Which of 15 crystals that contain nitrogen has a band gap of 4.254 eV, within 0.200 eV? The band gap is calculated for one candidate at a time with PBE in PySCF. The structures used here are not relaxed with the same method. They were relaxed earlier with PBEsol.

We already know the mean atomic mass of each candidate. These values are listed here.

| candidate | structure | mean atomic mass (u) |
|---|---|---|
| Li6Br3N | Fm-3m | 29.5 |
| HfTa2NbN4 | P-6m2 | 86.2 |
| Y2Nb2SeSN4 | P-6m2 | 53.1 |
| Ga3SbN4 | P3m1 | 48.4 |
| Zn3WN4 | Pmc2_1 | 54.5 |
| GaInSbN | P3m1 | 80.1 |
| Si3N4 | P6_3/m | 20.0 |
| HfN | rock salt | 96.2 |
| Ga2InBN4 | P3m1 | 40.1 |
| AlBN2 | Pmc2_1 | 16.5 |
| YGaInN3 | P3m1 | 52.6 |
| Zn3WN4 | P2_1 | 54.5 |
| YScAlN3 | P3m1 | 33.8 |
| Ta2NbN3 | P-62m | 82.8 |
| WN | WC type | 98.9 |

The choice is guided by earlier results for crystals that contain nitrogen. In these, the crystals with a higher mean atomic mass mostly have a smaller band gap.

First, Zn3WN4 (Pmc2_1) is calculated. The result is a band gap of 0.781 eV. The value is short of the target, so a crystal with a lower mean atomic mass comes next. For AlBN2, with 16.5 u, the result is 4.077 eV. This crystal meets the target of 4.254 eV within the tolerance. The search ends here, after two runs.